At which share of Se replaced by S does the density of GaCuSe2 (P4/mmm) come to 6.72 g/cm³, within 0.07 g/cm³? Calculations with PBEsol in VASP answer this. At present, the runs are limited to 0, 25, 50, 75 and 100 %.

First, at 25 %: 6.46 g/cm³. This is too low, and one run does not show which way to go, so a second run follows at 75 %. It gives 5.73 g/cm³. A straight line through the last two runs reaches the target at about 7 %. The nearest available setting is 0 %, which gives 6.77 g/cm³. With the target of 6.72 g/cm³ met within the tolerance, the search ends.

Below is a record of each run described so far, listed in the order in which it was carried out.

```
share replaced (%),density (g/cm³)
25,6.46
75,5.73
0,6.77
```